# Strain along [110] under uniaxial stress required for a target minimum optical phonon frequency in CeO2 (fluorite)

This record addresses the following question: at which strain along [110] under uniaxial stress does the minimum optical phonon frequency of CeO2 (fluorite) reach 263 cm⁻¹, within 1 cm⁻¹? The answer is determined by calculations with PBEsol in VASP 6.6.1. Calculations are available only at the following settings: 0, +0.8, +1.6 and +2.4 %.

A first calculation at 0 % gives 280 cm⁻¹. A value that is too high at the outermost setting leaves only one direction open. This was the outcome of the first run, and the search continued with +0.8 %, which gave 274 cm⁻¹.

From the last two points, a linear estimate puts the target at roughly +2.27 %. The nearest setting is +2.4 %, where the result is 263 cm⁻¹. The search therefore ends, having required three runs in total.

The following table gives all runs described above, in the order in which they were made.

```
strain (%)  min. optical phonon at Γ (cm⁻¹)
0                                       280
0.8                                     274
2.4                                     263
```